A target band gap of 0.481 eV, with a tolerance of 0.020 eV, is set for Bi2Sb4Te6Se3 (single layer). The required biaxial strain in its plane is located by calculations with PBEsol in GPAW. Before these calculations, the structures were relaxed with PBE. The available settings are limited to 0, +1, +2 and +4 %.

The initial calculation is performed at 0 % and yields 0.692 eV. The first run was made at one end of the available settings, and its value was too high. Only settings on one side remain, so +1 % was run next. It gave 0.585 eV. From a straight line through the two most recent results, the target is expected near +2.0 %. At +2 %, the closest available setting, 0.485 eV is obtained. This is within the tolerance, and the search ends after three runs.

The runs are summarized in the following table in order of execution.

```
strain (%)	band gap (eV)
0	0.692
1	0.585
2	0.485
```